Exercise: at which biaxial strain in the (010) plane does the mean nearest-neighbour distance of ScNbPb2O6 (Pmm2) reach 2.0335 Å, within 0.0004 Å? We answer this with calculations using PBEsol in VASP. A calculation is possible at -3, -2, -1 and 0 %, but at no other setting.

We start at 0 %. The result is 2.0380 Å.

The value so far is too high. We know that stretching a crystal usually moves its atoms apart. So the next setting is -2 %, on the side this points to. It gives 2.0333 Å. This is within the tolerance, so the search ends.